# Matching a target band gap within a set of crystals of space group C2/m

Among 11 crystals of space group C2/m, we look for a band gap of 2.85 eV. A deviation of up to 0.08 eV is accepted. Candidates are calculated one by one with rVV10, using VASP 6.6.1. The structures used here come from an earlier relaxation with PBE+D3(BJ).

The table below gives the mean atomic mass of all candidates. These values are known beforehand.

| candidate | mean atomic mass (u) |
|---|---|
| Sn3Se2S4 | 71.37 |
| HfPtS4 | 83.64 |
| Sn2Pb2Se3S3 | 98.49 |
| MgCdI4 | 107.39 |
| ZrHfTe2Se2 | 113.81 |
| ZrHf3S8 | 73.60 |
| GeSnSe4 | 84.54 |
| MgZnH4O4 | 15.77 |
| InAuCl4 | 75.60 |
| TaWSe4 | 113.45 |
| TlAuCl4 | 90.52 |

Earlier results for crystals of space group C2/m give a useful rule. A higher mean atomic mass mostly comes with a smaller band gap. So the mean atomic mass guides the choice.

The search begins with TaWSe4, which gives 0.00 eV.

Below the target. Next candidate: MgZnH4O4, with a lower mean atomic mass of 15.77 u. Result: 2.84 eV.

This crystal meets the target of 2.85 eV. The search ends after two runs.